### Determination of the biaxial strain in the (001) plane at which MgZnO2 (P4/mmm) reaches a specified minimum direct gap

The question addressed here is what biaxial strain in the (001) plane gives MgZnO2 (P4/mmm) a minimum direct gap of 3.09 eV, within 0.02 eV. It is answered by a sequence of MS2 calculations in VASP. Calculations are available only at the following settings: -1.2, 0, +1.2 and +2.4 %.

The search begins at +1.2 %, where the result is 2.96 eV. Being too low, this value calls for a second run, since the direction cannot be inferred from one point. At -1.2 % the result is 3.17 eV. The straight line defined by the last two runs meets the target at approximately -0.3 %. The next run is therefore made at 0 %, the nearest available setting, giving 3.09 eV. With this result inside the tolerance, the search is complete after three runs.